Screening of films that contain nitrogen for a target work function

The search concerned 8 films that contain nitrogen. A work function of 3.46 eV, with a tolerance of 0.08 eV, was to be found, and the candidates were calculated one at a time at the r2SCAN+D3(BJ) level with the unnamed plane-wave code. The mean nearest-neighbour distance of each candidate is known from earlier calculations and is listed below.

\begin{tabular}{lrrr}
\hline
candidate & crystal structure & film & mean nearest-neighbour distance (Å) \\
\hline
NbN(11-20) & NiAs type & 9.0 Å & 2.113 \\
CdCN2(10-10) & R-3m & 4.1 Å & 1.471 \\
Sr2N(11-20) & R-3m & 5.7 Å & 2.379 \\
Sc4AlGaN6(010) & C2/m & 4.6 Å & 2.093 \\
ScInN2(10-10) & R-3m & 5.6 Å & 2.089 \\
WMoN2(10-10) & P-3m1 & 7.3 Å & 2.092 \\
Hf4N3(100) & I4/mmm & 11.2 Å & 2.207 \\
Sc2VN3(10-10) & P-3m1 & 10.7 Å & 2.054 \\
\hline
\end{tabular}

For films that contain nitrogen, it was found earlier that the work function is mostly smaller where the mean nearest-neighbour distance is larger. This trend is used in selecting candidates.

A first calculation for WMoN2(10-10) gave 4.51 eV.

The value exceeds the target. Accordingly, Sr2N(11-20), whose mean nearest-neighbour distance is larger at 2.379 Å, was calculated next and yielded 2.25 eV.

A linear estimate from the last two results indicated a mean nearest-neighbour distance of about 2.225 Å. The nearest remaining candidate, Hf4N3(100) (2.207 Å), yielded 2.79 eV.

A result below the target was obtained, so Sc4AlGaN6(010) was selected, having a smaller mean nearest-neighbour distance of 2.093 Å. The calculation gave 3.05 eV.

The search was ended without a match. From the results obtained so far and the rule by which the search was guided, the mean nearest-neighbour distance of the wanted crystal is expected to lie between 2.092 Å and 2.093 Å, but none of the untried candidates falls in that interval. The closest result was obtained for Sc4AlGaN6(010), with 3.05 eV.